Among 12 mercury-doped crystals, we look for a substitution energy of 6.47 eV within 0.30 eV, computing each candidate with PBEsol in VASP. We take the change in volume per atom of each candidate from earlier calculations and collect it in the table below.

| candidate | crystal structure | defect | change in volume (%) |
|---|---|---|---|
| Al2AsPO8 | I-4 | Hg-doped, cell of 24 atoms | 1.705 |
| GaAlAs2 | P3m1 | Hg-doped, cell of 36 atoms | 0.959 |
| SrCdPI | Pmm2 | Hg-doped, cell of 32 atoms | 0.434 |
| Na3AgO | Pm-3m | Hg-doped, cell of 35 atoms | 0.434 |
| AlBSb2 | R3m | Hg-doped, cell of 28 atoms | 0.058 |
| Mg2Cd3Te5 | R3m | Hg-doped, cell of 30 atoms | 0.068 |
| NaInSe2 | R-3m | Hg-doped, cell of 28 atoms | 0.125 |
| Al2In3AsP4 | Cm | Hg-doped, cell of 30 atoms | -0.268 |
| AlGaO3 | R3c | Hg-doped, cell of 40 atoms | 2.555 |
| Ga2SbAs | R3m | Hg-doped, cell of 28 atoms | 0.902 |
| Al4GaSb5 | Imm2 | Hg-doped, cell of 30 atoms | 0.697 |
| Sc3AlN4 | R-3m | Hg-doped, cell of 32 atoms | 3.326 |

The choice follows a trend seen in earlier results for mercury-doped crystals. Those with a larger change in volume per atom mostly also have a higher substitution energy.

For Hg-doped SrCdPI, the first candidate, we obtain a substitution energy of 0.04 eV. The result lies below the target. We move to a larger change in volume per atom and choose Hg-doped AlGaO3 (2.555 %), which yields 6.34 eV. This crystal matches the target of 6.47 eV, and the search stops after two runs.